To find the number of layers at which SnSeS (P3m1) has a minimum direct gap of 1.30 eV (within 0.03 eV), I did a series of r2SCAN+D3(BJ) runs with VASP 6.6.1. The structures had already been relaxed with PBE+D3(BJ) before any of these calculations. We can run at 1, 2, 3 and 4 layers, but not at anything in between or beyond those.

The first run, at 1 layer, gave 1.69 eV.
The first run used a setting at one end of the range, and its result was too high. That leaves only the settings on one side, so I tried 3 layers next, which gave 1.32 eV.
That falls within the tolerance, so no further runs were needed.